Finding the biaxial strain in the (100) plane that gives Al2SiO5 (Pnma) a chosen minimum direct gap

For Al2SiO5 (Pnma), we want the biaxial strain in the (100) plane that gives a minimum direct gap of 5.07 eV within 0.01 eV. Calculations with PBEsol in VASP settle this. Only the settings -0.8, 0, +0.8 and +1.6 % are available for runs.

Our first run is at 0 %. It yields 5.16 eV. We are above the target and cannot yet tell which way to move, so we run at +1.6 %. The result is 4.97 eV. A straight line through the two latest results hits the target at about +0.76 %. The closest setting is +0.8 %, with a result of 5.07 eV. That is within the tolerance, which ends the search after three runs.